### Tuning the lattice parameter a of NiSi (Pnma) by pressure

At which pressure does NiSi (Pnma) reach a lattice parameter a of 5.02 Å, within 0.01 Å? We answer this with r2SCAN calculations in VASP 6.6.1. Only the settings 0, 3, 6 and 12 GPa are available for runs.

Starting at 3 GPa, the calculation yields 5.10 Å.
It is known that pressure usually shortens the lattice parameters. As the current value is too high, the search moves to 6 GPa and obtains 5.07 Å.
Linearly, the last two runs point to about 11.0 GPa. Running at 12 GPa, the nearest available, yields 5.02 Å.
The target of 5.02 Å is thus met within the tolerance after three runs.